### Selecting a crystal by density among crystals of two elements

The aim is to find, among 9 crystals of two elements, one with a density of 3.12 g/cm³, within 0.10 g/cm³. Candidates are calculated one at a time with RPBE in VASP.

The table lists the mean atomic mass of each candidate, which is already known.

| candidate | mean atomic mass (u) |
|---|---|
| MgO2 (Pa-3) | 19 |
| SiO2 (P4_12_12) | 20 |
| CdF2 (fluorite) | 50 |
| PtRh (rock salt) | 149 |
| BaO (NiAs type) | 77 |
| As2Se (I4_1/amd) | 76 |
| GaAs (zinc blende) | 72 |
| BeTe (zinc blende) | 68 |
| SnSe (rock salt) | 99 |

In earlier results for crystals of two elements, crystals with a higher mean atomic mass mostly show a higher density, and the candidates are chosen accordingly.

1. The first candidate is GaAs, with a density of 4.90 g/cm³.
2. Too high. Next comes CdF2, whose mean atomic mass is lower at 50 u, and it gives 5.75 g/cm³.
3. With CdF2, the result moved away from the target, against expectation from mean atomic mass. Other factors play a part, and the search goes on. Since the result is too high, MgO2 is chosen for its lower mean atomic mass (19 u). It gives 3.10 g/cm³.

This meets the target: MgO2 gives 3.10 g/cm³, after three runs.